Using MACE 0.3.16 with MACE-MPA-0, we search for the strain along [0001] under uniaxial stress at which the density of MoSi4C5 (P3m1) equals 4.10 g/cm³ within 0.01 g/cm³. Calculations can only be run at the following settings: -1.5, 0, +1.5 and +3 %.

The first run, at 0 %, gives 4.06 g/cm³. The value so far is too low. Since stretching a crystal usually lowers its density, the next setting should be -1.5 %, which gives 4.10 g/cm³. That is within the tolerance, so the search finishes after two runs.